We looked for a crystal with a volume per atom of 16.1 Å³, give or take 0.6 Å³, among 11 crystals that contain tin. Candidates were calculated one by one with PBE in CP2K.

The mean atomic mass is already known for every candidate and is listed below.

```
candidate           mean atomic mass (u)
MgSn2Se2S (P-3m1)                     75
Si3Ge3Sn2 (P3m1)                      67
CuPd3Sn2 (Immm)                      103
Ti2Si3Sn2C3 (R3m)                     45
CoSnH3 (Cmcm)                         36
Si5GeSn2 (Pmm2)                       56
GeSnTe2 (Cm)                         112
SnBi2Se3 (Immm)                      129
Si3GeSn3Pb2C3 (Cm)                    80
ZrSn2Pb3O9 (Amm2)                     73
SiGe2SnO8 (P3)                        35
```

Among crystals that contain tin, a higher mean atomic mass has mostly gone with a larger volume per atom in earlier results, and the search uses that as a guide.

1. The first candidate is GeSnTe2, with a volume per atom of 31.4 Å³.
2. That is too high, so next comes a crystal with a lower mean atomic mass: CoSnH3, at 36 u. It gives 11.3 Å³.
3. Drawing a straight line through the last two points, the target should sit near a mean atomic mass of 54 u. Si5GeSn2 is nearest among those left, with 56 u, and comes out at 24.4 Å³.
4. A linear estimate from the last two results points to a mean atomic mass of about 43 u. The closest remaining candidate is Ti2Si3Sn2C3, at 45 u, and it gives 15.9 Å³.

That matches the target of 16.1 Å³, so the search ends here.